## Search among crystals of space group Cmm2 for a target transverse speed of sound

Among 11 crystals of space group Cmm2, one with a transverse speed of sound of 3.50 km/s, within 0.09 km/s, was sought. Candidates were calculated one after another with PET-OMat-S in UPET.

The mean atomic mass of each candidate was already known and is listed below.

<table>
<tr><th>candidate</th><th>mean atomic mass (u)</th></tr>
<tr><td>TaNb2VO8</td><td>45.5</td></tr>
<tr><td>Ni5Ir3</td><td>108.8</td></tr>
<tr><td>Hf2NbAlO8</td><td>50.4</td></tr>
<tr><td>TaWMo2Si8</td><td>65.1</td></tr>
<tr><td>Nb3W4Mo</td><td>138.8</td></tr>
<tr><td>Mg3Zn2Hg3Se8</td><td>89.8</td></tr>
<tr><td>Fe7CoB4</td><td>41.1</td></tr>
<tr><td>Al2Ga2Sb3P</td><td>73.7</td></tr>
<tr><td>Mg3Zn3Cd2Te8</td><td>94.7</td></tr>
<tr><td>NbW2Mo3</td><td>124.7</td></tr>
<tr><td>Mg3Zn3Cd2Se8</td><td>70.4</td></tr>
</table>

The choice of candidates followed a trend seen in earlier results for crystals of space group Cmm2: where the mean atomic mass was higher, the transverse speed of sound was mostly lower.

The first candidate was Mg3Zn3Cd2Se8, with a calculated transverse speed of sound of 2.10 km/s. Below target, so the search moved to a lower mean atomic mass: TaNb2VO8 (45.5 u) gave 3.52 km/s. This crystal met the target, so the search stopped here.